## Searching among films that contain barium for a wanted surface energy

Target: a surface energy of 0.60 J/m², with a tolerance of 0.01 J/m². Candidates: 14 films that contain barium. Each is calculated in turn with SevenNet-l3i5 in SevenNet.

The table below lists the mean nearest-neighbour distance for each candidate, taken from earlier calculations.

```
candidate,crystal structure,film,mean nearest-neighbour distance (Å)
BaPtSb(11-20),P-6m2,9.1 Å,2.84
Ba2YTaO6(110),Fm-3m,8.9 Å,2.16
BaMnCoAs2(100),I-4m2,6.0 Å,2.51
BaMgC2O6(11-20),R-3m,10.1 Å,1.51
BaZnSO(100),Cmcm,7.8 Å,2.25
Ba2CaMoO6(110),Fm-3m,11.8 Å,2.15
BaSrCuO3(010),Imm2,8.1 Å,2.14
BaAgP(11-20),P6_3/mmc,8.9 Å,2.75
BaSe(110),rock salt,4.7 Å,3.07
Ba2Si3Ge(010),Imm2,7.1 Å,2.71
BaNi2AsP(100),I4mm,7.9 Å,2.41
Ba2PbO4(001),I4/mmm,6.6 Å,2.39
BaPtSi3(100),I4mm,8.8 Å,2.62
Ba2CaB2O6(100),C2/m,4.2 Å,1.72
```

We choose candidates with one rule in mind: in earlier results for films that contain barium, those with a larger mean nearest-neighbour distance mostly had a lower surface energy.

The first candidate is Ba2Si3Ge(010), with a surface energy of 0.49 J/m². The result is below the target, which points to a crystal with a smaller mean nearest-neighbour distance. For BaMnCoAs2(100), with a mean nearest-neighbour distance of 2.51 Å, the value obtained is 0.64 J/m². Following a straight line through the last two points, we look for a mean nearest-neighbour distance near 2.56 Å. That leads to BaPtSi3(100) (2.62 Å), with a result of 0.60 J/m². At 0.60 J/m², the result for BaPtSi3(100) meets the target of 0.60 J/m². In total we needed three runs.